# A search among films with (110) faces that contain oxygen for a given ionisation energy

Which of 10 films with (110) faces that contain oxygen has an ionisation energy of 8.020 eV, within 0.100 eV? To find out, we calculate the ionisation energy for one candidate after another with LDA in VASP. From previous calculations we already know the band gap of each candidate. These values are listed here.

```
candidate	crystal structure	film	band gap (eV)
Ta2O5(110)	Cmmm	3.7 Å	2.8
TiO2(110)	P4_2/mnm	6.4 Å	2.3
Mg3Cd2O5(110)	–	8 Å, Cd at the surface	0.9
SiO2(110)	rutile	8.8 Å	3.5
MgCd3O4(110)	–	14 Å, Mg at the surface	0.4
ZrSiO4(110)	I4_1/amd	4.6 Å	3.9
Si6AsN5O3(110)	–	14 Å, As at the surface	0.9
CaO(110)	rock salt	13.3 Å	2.4
Si2N2O(110)	Cmc2_1	14.0 Å	3.7
In2Si2O7(110)	C2/m	10.3 Å	2.4
```

For films with (110) faces that contain oxygen, earlier results suggest that the band gap and the ionisation energy mostly rise together, so those with a larger band gap tend to have a higher ionisation energy. This guides the choice.

A first calculation for MgCd3O4(110) gives an ionisation energy of 5.437 eV.

Below target. The next choice is Ta2O5(110), with a larger band gap of 2.8 eV. Its result is 7.055 eV.

Below target. A candidate with a larger band gap is taken: Si2N2O(110), band gap = 3.7 eV, giving 6.961 eV.

Contrary to the rule of thumb, Si2N2O(110) takes us further from the target, which shows that the band gap alone does not decide the outcome. We carry on from here. Because the result is too low, we choose ZrSiO4(110) next, whose band gap of 3.9 eV is larger. Its value is 8.065 eV.

That meets the target: ZrSiO4(110) gives 8.065 eV, after four runs in total.